This section determines, by PBE calculations in CP2K 2026.2, the biaxial strain in the (010) plane that brings the density of Si3GeSn4 (Pmm2) to 4.59 g/cm³ within 0.01 g/cm³. Runs can be performed at -2.4, -1.2, 0, +1.2 and +2.4 %, and at no other setting.

The search begins at −1.2 %, where the value obtained is 4.67 g/cm³. The setting +1.2 % is chosen next, since the value so far is too high and stretching a crystal usually lowers its density. The calculation at +1.2 % gives 4.51 g/cm³. A straight line through the two most recent runs puts the target at roughly 0.0 %. The next run uses 0 %, the closest possible setting, and yields 4.59 g/cm³. The value at 0 %, 4.59 g/cm³, satisfies the target of 4.59 g/cm³.